Candidates: 9 crystals of space group R-3. Target maximum instantaneous d-shell moment 1.011 μB ± 0.090 μB. One calculation per candidate, PBEsol+DMFT, w2dynamics. Before the runs, all structures had been relaxed with PBEsol. The DMFT results are for the paramagnetic state at 600 K. From earlier calculations, maximum lasting d-shell moment is already available for each candidate:

<table>
<tr><th>candidate</th><th>max. lasting moment of a d shell (μB)</th></tr>
<tr><td>PdSnF6</td><td>1.83</td></tr>
<tr><td>PdSnBr6</td><td>0.32</td></tr>
<tr><td>PdSnCl6</td><td>1.17</td></tr>
<tr><td>Ti3FeS6</td><td>0.45</td></tr>
<tr><td>Ba2SrRuO6</td><td>1.45</td></tr>
<tr><td>Ti3CoS6</td><td>0.66</td></tr>
<tr><td>La2MgMnO6</td><td>2.91</td></tr>
<tr><td>La2MnCdO6</td><td>2.96</td></tr>
<tr><td>PdSnH6</td><td>0.00</td></tr>
</table>

Guide for the search: in earlier results for crystals of space group R-3, maximum instantaneous d-shell moment mostly rises with maximum lasting d-shell moment, a larger maximum lasting d-shell moment going with a larger maximum instantaneous d-shell moment.

1. First candidate: La2MgMnO6. Maximum instantaneous d-shell moment: 3.120 μB.
2. Above target, so smaller maximum lasting d-shell moment next: PdSnBr6, maximum lasting d-shell moment 0.32 μB, gives 0.992 μB.

This is the crystal sought. Search closed.